Among 10 films with (010) faces, we seek one whose ionisation energy is 5.8 eV, within 0.1 eV. Calculations with r2SCAN in GPAW check the candidates one at a time. The structures themselves were not relaxed here. That was done before, with PBE. Past calculations have worked out the band gap for each of these crystals. The table below collects them.

| candidate | crystal structure | film | band gap (eV) |
|---|---|---|---|
| SiGe5(010) | Imm2 | 18.2 Å, H-capped | 0.743 |
| AlIn4As5(010) | Cm | 4.3 Å | 1.942 |
| AlGa2N3(010) | Imm2 | 4.8 Å | 1.632 |
| Ga3AlN4(010) | Cm | 4.8 Å | 1.780 |
| SiGe3Sn2(010) | Cm | 8.5 Å, H-capped | 1.226 |
| SiGeSn(010) | Cm | 4.2 Å, H-capped | 2.145 |
| Al2Ga2InAs5(010) | Cm | 8.2 Å | 1.466 |
| Al2GaAsP2(010) | Imm2 | 17.8 Å | 1.319 |
| AlGa5As6(010) | Cm | 18.3 Å | 1.211 |
| GaInS3(010) | Cm | 7.7 Å | 2.313 |

A rule of thumb guides the next pick. In earlier results for films with (010) faces, those with a larger band gap mostly have a higher ionisation energy.

The first candidate is SiGe5(010). Its ionisation energy comes out at 4.5 eV. That falls short. Next is Ga3AlN4(010), whose band gap is larger at 1.780 eV. The calculation yields 5.8 eV. This crystal is the one that was sought, and the search stops.